The question is at which biaxial strain in the (110) plane the mean nearest-neighbour distance of ZnSe (zinc blende) reaches 2.4556 Å, within 0.0020 Å. I answered it with Stillinger-Weber calculations in LAMMPS. At the moment the only settings I can compute are -2.25, -1.5, -0.75 and 0 %.

At -0.75 %, the first result is 2.4436 Å.

Right now the value is too low. Since stretching a crystal usually moves its atoms apart, I moved to 0 %. The value there is 2.4548 Å.

That result meets the target within the tolerance. No further runs are needed.